**Finding the biaxial strain in the (0001) plane that gives GaCuO2 (R-3m) the wanted volume per atom**

Using LDA in Quantum ESPRESSO 7.5, we look for the biaxial strain in the (0001) plane at which the volume per atom of GaCuO2 (R-3m) equals 10.366 Å³ to within 0.020 Å³. Keep in mind that calculations are available only at -1, 0, +1 and +2 %, so the answer has to be one of these settings.

At 0 %, the first calculation yields 10.544 Å³. So far the result is too high. Recall that stretching a crystal usually gives it more volume. Following that, we try −1 % next and obtain 10.379 Å³. That is within the tolerance, which ends the search after two runs.